The volume per atom of Zn3Cu3S5O (P3m1) should come to 16.41 Å³ (tolerance 0.05 Å³). The pressure is varied, and each setting is calculated with PBE+D3(BJ) in VASP. We can set up runs at 0, 1, 2 and 3 GPa and at no other setting.

The first setting tried is 0 GPa, which gives 17.42 Å³. Current value too high. As pressure lowers the volume per atom, 2 GPa is the setting to try now. It gives 16.70 Å³. On a linear estimate the target lies at about 2.8 GPa. The closest setting that can be run is 3 GPa: 16.42 Å³. Close enough to 16.41 Å³. Stopped after three runs.